**Determination of the biaxial strain in the (010) plane that yields a prescribed density in Mo2TeSe3 (Imm2)**

For Mo2TeSe3 (Imm2), the biaxial strain in the (010) plane giving a density of 7.25 g/cm³ within 0.03 g/cm³ is searched for, using r2SCAN+D3(BJ) as implemented in VASP. The settings considered here are restricted to -3, -1.5, 0, +1.5 and +3 %.

An initial run is made at 0 % and results in 7.09 g/cm³. It is known that stretching a crystal usually lowers its density. With the current value too low, the calculation was therefore repeated at -3 %, which yielded 7.42 g/cm³. A straight line through the last two runs reaches the target at about -1.5 %. The nearest available setting, -1.5 %, gives 7.25 g/cm³. With this value, the target of 7.25 g/cm³ is met within the tolerance, so the search was ended after three runs.

In the table below, the runs are reproduced in the order in which they were made.

| strain (%) | density (g/cm³) |
|---|---|
| 0 | 7.09 |
| -3 | 7.42 |
| -1.5 | 7.25 |